**Finding the biaxial strain in the (11-20) plane that gives TiCoSi (P-62m) the wanted mean nearest-neighbour distance**

I want to know at what biaxial strain in the (11-20) plane the mean nearest-neighbour distance of TiCoSi (P-62m) comes to 2.415 Å, within 0.002 Å, and I determine this from PBE calculations run in VASP. Runs are available only at -3.6, -2.4, -1.2 and 0 %.

A first calculation at -1.2 % yields 2.397 Å.

Status: the value is too low. From physics, stretching a crystal usually moves its atoms apart. I therefore ran 0 % next, which returned 2.414 Å. The result is within tolerance of the target, so no further runs are needed. Total: two runs.